## A crystal with a set density among crystals of space group P-6m2

Which of 15 crystals of space group P-6m2 has a density of 9.6 g/cm³, within 0.2 g/cm³? The density is calculated for one candidate at a time, with rev-vdW-DF2 in VASP.

Each candidate's mean atomic mass is known in advance:

```
candidate   mean atomic mass (u)
TiMo3Te8                  113.04
PtTeSe                    133.88
TaSnS4                     71.32
ZrMoTe4                   116.26
RuPI                       86.31
RuAsI                     100.96
NbWTe2S2                   99.34
NiBPN                      28.62
HfZnGa2O6                  47.93
HfW3Te2Se6                121.59
TaW3Se8                   113.69
GaB3P2N2                   24.01
CrMoSe4                    77.31
BSb                        66.28
Cu2PBr                     59.49
```

Guide for this search: among crystals of space group P-6m2, those with a higher mean atomic mass mostly have a higher density. This comes from earlier results.

TaW3Se8 is calculated first. It gives 9.0 g/cm³.

Too low. So the next pick has a higher mean atomic mass. HfW3Te2Se6, with 121.59 u, gives 8.9 g/cm³.

The result for HfW3Te2Se6 moved away from the target, against the rule of thumb. The mean atomic mass is not all that counts. The search goes on. As the result falls short of the target, the search turns to a crystal with a higher mean atomic mass, namely PtTeSe (133.88 u), and obtains 9.6 g/cm³.

This is the crystal the search was for. The search ends.